We want to find the thickness of a film with (11-20) faces at which YSc (WC type) has a mean nearest-neighbour distance of 3.2320 Å, give or take 0.0020 Å. The runs use PBEsol in Quantum ESPRESSO 7.5. Keep in mind that calculations can be run only at 3.4, 6.9, 10.3 and 13.8 Å, so the answer has to be one of these settings.

We start at 3.4 Å and obtain 3.2133 Å. Because the first run already sat at the end of the range and came out too low, every remaining setting lies on one side of it. We therefore continued with 6.9 Å and obtained 3.2180 Å.

The last step went the right way but not far enough, so we go on to 13.8 Å. It gives 3.2527 Å. The target is now bracketed by 6.9 Å and 13.8 Å. A run at 10.3 Å, in between, gives 3.2310 Å. This is within the tolerance, so the search ends here.